The question now is at which strain along [1-100] under uniaxial stress the minimum direct gap of Ga2SeS (P6_3mc) reaches 1.10 eV, to within 0.02 eV. I answer it with PBE+D3 calculations in SIESTA. Runs are possible at -2, -1, 0, +1 and +2 %, and at no other settings.

To start, I take 0 % and get 1.01 eV.

That is too low, and a single run does not tell me which way to go, so I try −1 % next. This gives 1.10 eV.

This is near enough to 1.10 eV, and the search is finished.